Runs with PET-MAD-S 1.6 in UPET 0.3.1 determine the biaxial strain in the (001) plane at which Ga2CuAgSe4 (I-4) has an in-plane stress of −0.889 GPa, within 0.100 GPa. Only the settings -2, -1, +1 and +2 % are available for this search.

A first run at +1 % returns 0.602 GPa. So far the result is too high, and more stretching needs more tensile stress. The next run therefore uses −2 % and yields −1.306 GPa.

A linear estimate from the last two runs puts the target near −1.3 %. The run at −1 %, the closest setting available, gives −0.632 GPa. No available setting meets the target of −0.889 GPa. It lies between the results for the neighbouring settings −2 % and −1 %, neither of which comes close enough. The nearer one, −1 %, gives −0.632 GPa, and linear interpolation places the target near −1.4 %.